Searching among crystals that contain indium for a crystal with a chosen mean nearest-neighbour distance

The aim is to find which of 10 crystals that contain indium has a mean nearest-neighbour distance of 2.511 Å, within 0.030 Å, calculating one candidate at a time with PET-MAD-S 1.6 in UPET. Each candidate comes with a known mean atomic mass, listed here.

```
candidate       structure  mean atomic mass (u)
MgIn3          Cu3Au type                    92
Al2GaIn3As4P2          Pm                    69
Y5InN6               C2/m                    54
LiInAsCl            P-6m2                    58
Y3InC               Pm-3m                    79
Al3InSe4            Pm-3m                    64
ScAl2InO6          P2_1/c                    31
AlInAsN               R3m                    58
In2AsN               P3m1                    80
TiInN2             P4/mmm                    48
```

Earlier results for crystals that contain indium show that those with a higher mean atomic mass mostly have a larger mean nearest-neighbour distance. This guides the choice among the candidates. The search begins with Y3InC, which gives 2.661 Å. Too high. Next is Al3InSe4, whose mean atomic mass of 64 u is lower, with a result of 2.771 Å. That is further from the target than before, so the mean atomic mass of Al3InSe4 did not predict it well. The search continues. Since the result is above the target, Y5InN6 is chosen next for its lower mean atomic mass of 54 u. Its result is 2.423 Å. Too low. Next is LiInAsCl, whose mean atomic mass of 58 u is higher, with a result of 2.529 Å. With this result the crystal that was looked for has been found.